The task is to find a crystal with a Debye temperature of 798 K, within 20 K. There are 15 crystals of three elements to choose from. We calculate them one by one with r2SCAN in the unnamed code. The mean atomic mass is already known for every candidate. The table lists it.

```
candidate         mean atomic mass (u)
Zn3Te2Se (P3m1)                     88
Ta2VN3 (P-6)                        76
LiBiTe2 (R-3m)                     118
HfTi2C3 (P-3m1)                     52
Sc3InN4 (R-3m)                      38
TaNbSi (P3m1)                      101
Ti2NiS4 (C2/m)                      40
Al3CoRh (P3m1)                      49
TaNbC2 (P4/nmm)                     74
BaZrSe3 (Pnma)                      93
AlB2Sb3 (C222_1)                    69
ZrTiCu (P4/nmm)                     68
TaVB4 (Pmma)                        46
HfGeO4 (I4_1md)                     53
Ga2SbP (P-4m2)                      73
```

We choose the next candidate with a rule from earlier results. For crystals of three elements, the Debye temperature is mostly lower when the mean atomic mass is higher. We begin with LiBiTe2 and obtain 181 K. Too low. We need a lower mean atomic mass, so we take TaVB4 (46 u). It gives 812 K. It is within the tolerance, so the search ends with this crystal.